From 9 crystals that contain chromium, a crystal with a net spin moment per atom of 2.237 μB, within 0.070 μB, is to be found. Candidates are calculated singly with PBE in CP2K. The mean nearest-neighbour distance of each candidate is known from earlier calculations and is listed below.

```
candidate         structure  mean nearest-neighbour distance (Å)
TiCrCN               P4/mmm                                 2.09
LaCrO3     cubic perovskite                                 2.12
CrTe              NiAs type                                 2.88
TiCrCN                 Pmmm                                 2.09
MnCrTe2              P4/mmm                                 2.90
CsCrP2Se7                C2                                 2.41
HfTiCrN3               I4mm                                 2.06
Cr2CdSe4             spinel                                 2.58
CrRu2Si             Heusler                                 2.57
```

Among crystals that contain chromium, a larger mean nearest-neighbour distance has mostly been found together with a larger net spin moment per atom in earlier calculations, and the search is guided accordingly. First, HfTiCrN3 is calculated. Its net spin moment per atom is 0.378 μB. Since the value is too low, MnCrTe2 is calculated next for its larger mean nearest-neighbour distance of 2.90 Å. The result is 2.206 μB. With two runs made in total, this crystal is identified as the one sought.